Searching crystals of space group P-3m1 for a given mean nearest-neighbour distance

The target is a mean nearest-neighbour distance of 2.5149 Å, with a tolerance of 0.0200 Å, among 11 crystals of space group P-3m1. Each candidate is calculated separately with LDA in SIESTA 5.4.2. The table below gives the known mean atomic mass of each candidate.

```
candidate   mean atomic mass (u)
Al2GaInSe6                 71.23
NiRh2                      88.17
Co2NiSi6                   38.34
ZrSnO4                     45.66
InAu3Sn4                  147.57
Sc2SeS2                    46.60
Al3Ni2                     39.67
TiAg                       77.87
Sc4GeTe7                   95.47
PdRu                      103.75
Ge3SeS2                    60.16
```

In earlier results for crystals of space group P-3m1, the mean atomic mass and the mean nearest-neighbour distance mostly rise together. A higher mean atomic mass therefore points to a larger mean nearest-neighbour distance, and that guides the choice.

1. The first candidate is InAu3Sn4, with a mean nearest-neighbour distance of 2.8167 Å.
2. To bring the value down, the next candidate has a lower mean atomic mass: PdRu (103.75 u). The result is 2.6362 Å.
3. The straight line through the two most recent results crosses the target at a mean atomic mass of about 74.30 u. Al2GaInSe6, at 71.23 u, is the closest candidate left and gives 2.5183 Å.

The value is acceptably close to 2.5149 Å, which makes this crystal the answer.